Among 11 crystals that contain gadolinium, we look for one that reaches a maximum atomic spin moment of 6.847 μB, within 0.004 μB, calculating each candidate with PBE in VASP 6.6.1. The following table collects the mean nearest-neighbour distance of the candidates, as earlier calculations give it.

```json
[
  {"candidate": "Gd3ZnC (Pm-3m)", "mean nearest-neighbour distance (Å)": 2.6743},
  {"candidate": "GdCo2Ge2 (I4/mmm)", "mean nearest-neighbour distance (Å)": 2.4924},
  {"candidate": "Gd3AlB (Pm-3m)", "mean nearest-neighbour distance (Å)": 2.7311},
  {"candidate": "GdAlCu (P6_3/mmc)", "mean nearest-neighbour distance (Å)": 2.7567},
  {"candidate": "Gd2SeO2 (P-3m1)", "mean nearest-neighbour distance (Å)": 2.4605},
  {"candidate": "LaGdSO2 (P3m1)", "mean nearest-neighbour distance (Å)": 2.4659},
  {"candidate": "LaGdH6 (R-3m)", "mean nearest-neighbour distance (Å)": 2.2928},
  {"candidate": "GdAlO3 (R-3c)", "mean nearest-neighbour distance (Å)": 1.9900},
  {"candidate": "GdCuAs2 (P4/nmm)", "mean nearest-neighbour distance (Å)": 2.6972},
  {"candidate": "GdMn2Sb2 (P-3m1)", "mean nearest-neighbour distance (Å)": 2.8059},
  {"candidate": "Gd2TeO2 (I4/mmm)", "mean nearest-neighbour distance (Å)": 2.5249}
]
```

Earlier results for crystals that contain gadolinium guide the search. In these crystals, the maximum atomic spin moment is mostly larger when the mean nearest-neighbour distance is larger. The search starts with GdAlCu, whose maximum atomic spin moment comes out as 6.861 μB. A smaller mean nearest-neighbour distance should bring the value down, so we try GdCuAs2 (2.6972 Å) and find 6.767 μB. A straight line through the last two results puts the target at a mean nearest-neighbour distance of about 2.7478 Å. Among the crystals left, Gd3AlB comes nearest with 2.7311 Å, and it gives 6.847 μB. That matches the target of 6.847 μB, and the search stops after three runs.